Which pressure gives MoSeS (P-6m2) the wanted volume per atom

I looked for the pressure at which the volume per atom of MoSeS (P-6m2) comes to 17.572 Å³, within 0.040 Å³, using PBE+D3(BJ) in VASP. The available settings for runs are 0, 1, 2 and 3 GPa, and no others.

Starting at 0 GPa gives 18.446 Å³. The value so far is too high. Since pressure lowers the volume per atom, the next run was 2 GPa, which gave 17.827 Å³. The linear estimate from the last two runs is about 2.8 GPa. The closest setting available is 3 GPa, giving 17.582 Å³. This lies within the tolerance of the target, which ends the search.